Screening crystals that contain tin for a target Debye temperature

Here is how I searched 15 crystals that contain tin for a Debye temperature of 171.82 K, within 10.00 K. The runs used PET-OMAD-S in UPET, one candidate at a time. These are the known mean atomic masses of the candidates:

```
candidate,structure,mean atomic mass (u)
Si4GeSn2PbC4,Cm,56.5
LuAuSn,half-Heusler,163.5
Si4SnC,P1,40.5
Si5Sn,Imm2,43.2
SnPb4TeSe4,R3m,139.1
Au2HgSnSe3S,Cm,122.8
Sn4TeSe2S,C2/m,99.1
Ag7Au2Sn3,Amm2,125.4
WSnO4,Cmmm,61.1
CuAg4AuSn6,R-3,117.0
SnPb3Te4,Pm-3m,156.3
PtSn3SeS7,R3m,71.2
SiSn3C4,P-43m,54.0
SiGe10Sn,Pm,72.8
Cu3Au4PdSn4,C2/m,130.0
```

I chose by mean atomic mass. In earlier results for crystals that contain tin, crystals with a higher mean atomic mass mostly have a lower Debye temperature.

Si5Sn came first, with a result of 412.92 K.

Too high. Next was Au2HgSnSe3S, with a higher mean atomic mass of 122.8 u. The result was 134.08 K.

A straight line through the last two results puts the target at a mean atomic mass of about 112.0 u. Of those left, CuAg4AuSn6 comes nearest, at 117.0 u. It gave 167.14 K.

That matches 171.82 K within the tolerance. This is the one. It took three runs.